This section shows how the biaxial strain in the (001) plane needed for a density of 4.40 g/cm³ in Al3GaSb4 (P-43m) can be found by calculation. We accept a deviation of 0.01 g/cm³ and use PBE in CP2K. The available settings are limited to -2, -1, 0, +1 and +2 %, and the answer must be sought among these.

To begin with, we try 0 %, and the result is 4.35 g/cm³. The value so far is too low. We know that stretching a crystal usually lowers its density, so the next setting to try is -2 %. It gives 4.46 g/cm³. A straight line through the last two results reaches the target at about -0.9 %. The nearest available setting is -1 %, which gives 4.40 g/cm³. The result meets the target of 4.40 g/cm³ within the tolerance, and no further runs are needed.

All of the calculations described above are gathered below, listed in the order in which they were made.

| strain (%) | density (g/cm³) |
|---|---|
| 0 | 4.35 |
| -2 | 4.46 |
| -1 | 4.40 |